Question: at which biaxial strain in its plane does the film height of WMoSe4 (single layer) reach 3.35 Å, within 0.01 Å? Calculations with PBE in GPAW 26.7.0 answer it. Runs are possible only at -2, -1, 0, +1 and +2 %.

The first run, at -2 %, gives 3.40 Å. Because the first run already sits at the end of the available range and its result is too high, the search continues on the one remaining side with -1 %, which yields 3.37 Å. A straight line through the two latest runs hits the target at about -0.3 %. At 0 %, the nearest available setting, the result is 3.35 Å. The result is within tolerance, which ends the search after three runs.